The aim is to find, among 9 crystals that contain oxygen, one with a volume per atom of 9.8 Å³, give or take 0.2 Å³. Candidates are calculated one by one with MACE-MPA-0 in MACE.

The table below gives the known mean atomic mass of each candidate.

```
candidate  structure  mean atomic mass (u)
La2ScGaO6     P4/mmm                    49
Mg3ZnO4          R3m                    25
Ba4NaBi3O     I4/mcm                   135
LaSbO4          Pbcn                    54
NbNO          P2_1/c                    41
SrRuO3          Pnma                    47
HfSiO4        I4_1/a                    45
TaAg2SbO6        R-3                    61
LiZr2SbO6     P4/mmm                    41
```

Among crystals that contain oxygen, a higher mean atomic mass has mostly gone with a larger volume per atom in earlier results. That is used here to pick candidates.

For the first candidate, NbNO, the calculated volume per atom is 11.1 Å³. That is too high, so a crystal with a lower mean atomic mass is next: Mg3ZnO4, whose mean atomic mass is 25 u. It gives 9.9 Å³. This is the crystal we were looking for, found after two runs.